**The maximum zone-centre phonon frequency without LO shift of AgInTe2 (I-42d) as a function of pressure**

At which pressure the maximum zone-centre phonon frequency without LO shift of AgInTe2 (I-42d) reaches 175 cm⁻¹, within 1 cm⁻¹, is determined below by a series of HISS calculations in the unnamed plane-wave code. The available runs are restricted to the settings 0, 0.5, 1, 1.5 and 2 GPa.

The initial run is made at 1 GPa and gives 178 cm⁻¹. As the value is too high and its dependence on the setting is not yet known, the next run is placed at 1.5 GPa. It gives 181 cm⁻¹.

A straight line through the last two runs reaches the target at about 0.50 GPa. The nearest available setting is 0.5 GPa, which gives 175 cm⁻¹. This lies within the tolerance, and the search is complete after three runs.